## Finding the shear strain between [001] and [110] that gives LiAu (CsCl type) the Fermi velocity we want

Which shear strain between [001] and [110] gives LiAu (CsCl type) a Fermi velocity of 11.096 ×10⁵ m/s, to within 0.005 ×10⁵ m/s? We find out by calculating with PBEsol in FLEUR MaX-R8.1. The settings we can actually compute are 0, +1.2, +2.4 and +3.6 %, and that is the full list.

The first run, at +3.6 %, gives 11.191 ×10⁵ m/s. Starting at an end of the range, we get a value that is too high. That leaves one direction to search in. +2.4 % comes next and gives 11.144 ×10⁵ m/s. A straight line through our last two results says about +1.2 %. We pick +1.2 %, the setting nearest to it, and get 11.110 ×10⁵ m/s. The value moves toward the target without reaching it. We step further to 0 % and get 11.098 ×10⁵ m/s. Close enough: the result sits within the tolerance, so the search ends here.